The aim was to find the share of Fe replaced by Ni for which the net spin moment per atom of FeO (rock salt) equals 1.757 μB within 0.050 μB. All runs used PBE in GPAW 26.7.0. Calculations are available only at the following settings: 0, 25, 50, 75 and 100 %.

The search started at 75 % with a result of 1.246 μB. This is too low, and since the direction of change is not yet known, a second run was made at 50 %. It gives 1.500 μB. Drawing a straight line through the two most recent runs gives an estimate of about 25 %. The nearest setting available is 25 %, which yields 1.750 μB. The result is within the tolerance, so no further runs were required.